### Finding the share of Cd replaced by Zn that gives CdCN2 (R-3m) a target volume per atom

To find the share of Cd replaced by Zn that brings the volume per atom of CdCN2 (R-3m) to 12.53 Å³ (within 0.20 Å³), I ran a series of PBEsol calculations with the unnamed code. The choice is limited to 0, 33.3, 66.7 and 100 %, so any answer has to be one of those.

I started at 66.7 %, which gives 11.27 Å³. Too low, but a single run doesn't show the trend. A second run at 33.3 % gives 12.12 Å³. Moving on in the same direction, to 0 %, gives 13.02 Å³. This is a case where the available settings are simply too coarse. The results for the neighbours 0 % and 33.3 % bracket 12.53 Å³, but neither is within tolerance. The nearest is 33.3 %, at 12.12 Å³. A straight-line interpolation between the two suggests about 18 %.